We wanted to find the share of S replaced by Sb at which the lattice parameter c of Cu3PS4 (Pmn2_1) came to 6.06 Å, within 0.01 Å, and answered this with PET-OMat-S calculations in UPET. The available settings were 0, 3.12, 6.25 and 12.5 %, and no calculations were made between or beyond them.

Starting at 6.25 %, we found 6.15 Å. As the first value was too high and its trend unknown, a second run was made at 3.12 %, which gave 6.10 Å. According to a straight line through the two latest points, the target lay near 0.6 %. A run at 0 %, as close to this as possible, gave 6.06 Å. The value was within the tolerance of the target, which ended the search.